At what biaxial strain in its plane is the work function of In2Te3 (single layer) equal to 5.231 eV, within 0.010 eV? PBEsol+D3(BJ) calculations in GPAW 26.7.0 give the answer. The crystal structures were relaxed beforehand with PBEsol. Calculations can be done at -2, -1, 0 and +1 % and at no other setting.

The first run, at 0 %, gives 5.173 eV. The result is too low, and a single run cannot tell which way to move. At +1 % it is 5.233 eV.

This meets the target of 5.231 eV within the tolerance, and the search ends after two runs. By interpolation, 5.231 eV itself corresponds to about +0.97 %.